### A crystal of specified density from crystals of space group P6_3/mmc

The 9 crystals of space group P6_3/mmc are searched for a density of 10.058 g/cm³, within 0.200 g/cm³, by calculating one candidate at a time with PBEsol in VASP.

The mean atomic mass of each candidate is already known:

```
candidate	mean atomic mass (u)
GaGeN2	42.59
Nb2Al3Ir	76.50
VC	31.48
CrMoN2	43.99
TiAlO3	24.57
HfP	104.73
Ta4Al3C6	67.45
NaF	20.99
LaScO3	46.37
```

Among crystals of space group P6_3/mmc, those with a higher mean atomic mass have mostly had a higher density in earlier results, and the choice of candidates follows this.

The search starts with TiAlO3, whose density comes out as 3.988 g/cm³. To bring the value up, Nb2Al3Ir with a higher mean atomic mass (76.50 u) is calculated next: 8.324 g/cm³. The last two results, joined by a straight line, reach the target at a mean atomic mass of about 97.27 u. Of the remaining crystals, HfP with 104.73 u is closest. It gives 9.938 g/cm³. The result is within the tolerance, and this crystal is the one sought.